Search over share of Co replaced by Pt for the volume per atom of Co (fcc)

Calculations with PET-OMat-S in UPET 0.3.1 were used to find the share of Co replaced by Pt at which the volume per atom of Co (fcc) came to 13.484 Å³, to within 0.200 Å³. Runs were available for 0, 12.5, 50, 87.5 and 100 %, and only for these.

The first run, at 87.5 %, gave 15.167 Å³.

The first value exceeded the target, and a second run at 100 % was needed to find the direction. It gave 15.626 Å³.

A straight line through the last two runs reached the target at about 42 %. The nearest available setting was 50 %, which gave 13.445 Å³.

The result lay within the tolerance of the target, so no further runs were made.